We seek the pressure at which HfTa2VO8 (C222) has a maximum atomic spin moment of 2.37 μB, to within 0.01 μB, and we use MS2 in VASP to find it. A relaxation with r2SCAN precedes these calculations and fixes the crystal structures. The setting must come from the list 0, 3, 6, 9 and 12 GPa, as these are the only values at which a run is possible.

A first calculation at 3 GPa returns 2.34 μB.

The result lies below the target. Since a single run does not show the direction, we try 0 GPa next and obtain 2.37 μB.

The value falls within the tolerance, which concludes the search.